The exercise asked at which biaxial strain in the (110) plane the in-plane stress of Hf3NbO8 (P-4m2) reached 5.59 GPa, within 0.70 GPa. Calculations with r2SCAN in VASP were used to answer it. Calculations were limited to the settings -1.6, -0.8, +0.8 and +1.6 %.

Starting at -0.8 %, we found -3.55 GPa. Given a value that was too low, and given that more stretching needs more tensile stress, the search moved to +0.8 %. The calculation returned 3.21 GPa. According to a straight line through the two latest points, the target lay near +1.36 %. A run at +1.6 %, as close to this as possible, gave 6.08 GPa. This fell within the tolerance, so the search was complete after three runs.